This report tracks a search among 13 crystals that contain silicon for a band gap of 5.4 eV within 0.2 eV, using PBEsol in CP2K, one candidate per run. Relaxation of the structures was done earlier, with r2SCAN. The mean atomic mass of each candidate is already known:

```json
[
  {"candidate": "SiGeSn2O8 (Imm2)", "mean atomic mass (u)": 39},
  {"candidate": "CoIrSiGe (P2_1)", "mean atomic mass (u)": 88},
  {"candidate": "Hf2SiSnO8 (I-4m2)", "mean atomic mass (u)": 53},
  {"candidate": "Zr2SiGe (Pmmm)", "mean atomic mass (u)": 71},
  {"candidate": "Si3Ge3N8 (C2)", "mean atomic mass (u)": 30},
  {"candidate": "MnSiO3 (R-3)", "mean atomic mass (u)": 26},
  {"candidate": "TiPt7Si8 (Pm)", "mean atomic mass (u)": 102},
  {"candidate": "HfSi3C4 (P3m1)", "mean atomic mass (u)": 39},
  {"candidate": "Zr2SiGeO8 (I-4)", "mean atomic mass (u)": 34},
  {"candidate": "SiO2 (P6_3/mmc)", "mean atomic mass (u)": 20},
  {"candidate": "CoMoSi4 (R-3m)", "mean atomic mass (u)": 45},
  {"candidate": "Zr2HfNiSi4 (Pm)", "mean atomic mass (u)": 66},
  {"candidate": "Ge2SiN4 (P2_1/m)", "mean atomic mass (u)": 33}
]
```

Among crystals that contain silicon, a higher mean atomic mass has mostly gone with a smaller band gap in earlier results, and the choice follows this.

Run 1, TiPt7Si8: 0.0 eV. Below target. The next candidate, Si3Ge3N8, has a lower mean atomic mass of 30 u and gives 2.9 eV. The result is below the target, so the next candidate has a lower mean atomic mass. SiO2, at 20 u, gives 5.5 eV. This is the crystal that was looked for, and the search ends.